# Crystals of space group P4/mmm: screening by formation energy

Calculations with revPBE in GPAW are made, one candidate after another, to find which of 10 crystals of space group P4/mmm reaches a formation energy of -0.66 eV/atom within 0.04 eV/atom. As a guide, the table below gives the mean atomic mass, which is known for every candidate:

```
candidate  mean atomic mass (u)
NaAgO                        49
HfTaMo2                     138
LiAgO                        44
Sc2ZnSi                      46
MgSnS2                       52
CuRu                         82
Zr4Cu3Ir                     93
Mg4SiGe                      33
BaHfAl2O6                    47
NiRu                         80
```

Earlier results for crystals of space group P4/mmm show that those with a higher mean atomic mass mostly have a higher formation energy. This guides the choice of candidates.

The first candidate is NiRu, for which the formation energy comes out as 0.16 eV/atom. The value lies above the target. The search therefore turns to NaAgO, whose mean atomic mass of 49 u is lower, and obtains -0.65 eV/atom. This crystal therefore meets the requirement, and the search ends.